How to find the pressure that gives ZnSe (zinc blende) a wanted lattice parameter a

At which pressure does the lattice parameter a of ZnSe (zinc blende) reach 5.597 Å, within 0.003 Å? We answer this with calculations using AM05 in Quantum ESPRESSO 7.5. Runs are available at 0, 0.5, 1, 1.5 and 2 GPa and at no other settings.

Starting at 0 GPa, the calculation returns 5.637 Å. The value so far is too high. We know that pressure usually shortens the lattice parameters, so the next setting to try is 1 GPa. It gives 5.609 Å. Drawing a straight line through the last two results, we expect the target near 1.43 GPa. We run at 1.5 GPa, the closest setting we can use, and get 5.596 Å. This result is close enough to the target, so the search stops after three runs.